At what pressure does the lattice parameter a of GaSb (wurtzite) equal 4.282 Å to within 0.005 Å? This is determined by PBEsol calculations in the unnamed plane-wave code. Runs can be performed at 0, 1, 2, 3 and 4 GPa, and at no other setting.

The first run, at 0 GPa, gives 4.306 Å. Present result: too high. Relevant relation: pressure usually shortens the lattice parameters. Next setting: 1 GPa. Result at 1 GPa: 4.279 Å. The result lies within the tolerance, so the search ends here.